### Finding the biaxial strain in the plane normal to [001] that gives HgSe (zinc blende) the shortest interatomic distance we want

Our task is to find the biaxial strain in the plane normal to [001] at which HgSe (zinc blende) has a shortest interatomic distance of 2.616 Å, within 0.001 Å. We shall do this by running LDA calculations in the unnamed code. We are limited to a fixed set of settings here, namely -3, -2.5, -1.5, -1, -0.5, 0, +0.5, +1, +1.5, +2, +2.5 and +3 %, so no other values can be chosen.

The first run, at 0 %, gives 2.625 Å. At the moment the value is too high. It helps to recall that stretching a crystal usually moves its atoms apart. Following this, we choose −0.5 %, and the result is 2.624 Å. Using a linear estimate based on the last two runs, the target should lie at about −4.50 %. We try −3 %, the nearest available setting, which gives 2.614 Å. A straight line through the last two runs reaches the target at about −2.50 %. The nearest setting available is −2.5 %, which gives 2.616 Å. This lies within the tolerance, so the search is finished after four runs.